For Cr (bcc), the pressure giving a Debye temperature of 613.64 K within 0.90 K is sought through PBEsol calculations in VASP. The accessible settings are limited to 0, 2, 4, 6 and 8 GPa.

Starting from 2 GPa, the result is 615.51 K. The value exceeds the target. Since a single run gives no direction, we try 4 GPa next, obtaining 619.68 K. Reversing direction, we run at 0 GPa and obtain 611.17 K. No setting meets the tolerance. The target of 613.64 K lies between the results for the neighbouring settings 0 GPa and 2 GPa, yet neither is close enough. The closest is 2 GPa, with 615.51 K. A straight line between the two results reaches the target at about 1.1 GPa.